### Control of the density of ZnCdSn2O6 (R3) by way of the biaxial strain in the (0001) plane

The aim is to find the biaxial strain in the (0001) plane at which ZnCdSn2O6 (R3) has a density of 6.638 g/cm³, to within 0.006 g/cm³. Each run uses SevenNet-0 in SevenNet 0.13.0. The accessible settings are limited to -1, -0.5, 0, +0.5 and +1 %.

Starting at 0 %, the calculation returns 6.671 g/cm³. The value so far is too high. Since stretching a crystal usually lowers its density, the next setting is +1 %. It gives 6.609 g/cm³.

A linear estimate from the last two results puts the target near +0.53 %. The closest setting available, +0.5 %, gives 6.640 g/cm³. The search ends here, after three runs. The result is within the tolerance.

The following table summarises each run in turn, from first to last.

```
strain (%)  density (g/cm³)
0                     6.671
1                     6.609
0.5                   6.640
```